Using CP2K with PBE, runs at several values of the thickness of a hydrogen-capped film with (311) faces are made until the minimum direct gap of Ge (diamond) is within 0.060 eV of 1.572 eV. Runs are available only at the following settings: 3.5, 5.2, 7 and 8.7 Å.

The first calculation is done at 8.7 Å and comes out at 1.292 eV. A first run at the edge of the range gave too low a value. There is nothing further out to try, so the search moves inward to 5.2 Å, which yields 1.901 eV.

The target sits between what 5.2 Å and 8.7 Å give, so the run at 7 Å comes next and yields 1.589 eV. The result lies within the tolerance, and the search is finished.

For reference, here are all the runs described above, in the order they were carried out.

```
thickness (Å)  minimum direct gap (eV)
8.7                              1.292
5.2                              1.901
7                                1.589
```